Finding the pressure at which MnAu2 (I4/mmm) has a given volume per atom

Find the pressure for which the volume per atom of MnAu2 (I4/mmm) equals 15.75 Å³, within 0.09 Å³. The calculations use CHGNet 0.3.0 and run in the chgnet package. Calculations are available only at 0, 5, 10 and 15 GPa.

The first setting is 0 GPa. The value there is 17.10 Å³. We have a value that is too high. It is known that pressure lowers the volume per atom. This points to 10 GPa as the next setting. That run gives 15.95 Å³.

We moved in the right direction but fell short. We go on to 15 GPa. The result is 15.51 Å³. No setting meets the tolerance. The target 15.75 Å³ falls between the results for 10 GPa and 15 GPa, which are neighbouring settings. The closer of the two is 10 GPa. It gives 15.95 Å³. A linear estimate puts the target at about 12.3 GPa.